LDA calculations in CP2K are used to find the pressure at which the lattice parameter c of ZrSnS2 (R-3m) equals 24.3965 Å to within 0.0200 Å. Runs are available at 0, 0.5, 1 and 2 GPa and at no other settings.

Starting at 0 GPa, we get a result of 24.7781 Å.
The value obtained so far is too high. Since pressure usually shortens the lattice parameters, the next run uses 1 GPa, which gives 24.5748 Å.
Fitting a straight line through the last two runs, we expect the target near 1.88 GPa. The closest setting available is 2 GPa, and there the result is 24.3999 Å.
This is within the tolerance, so the search is complete.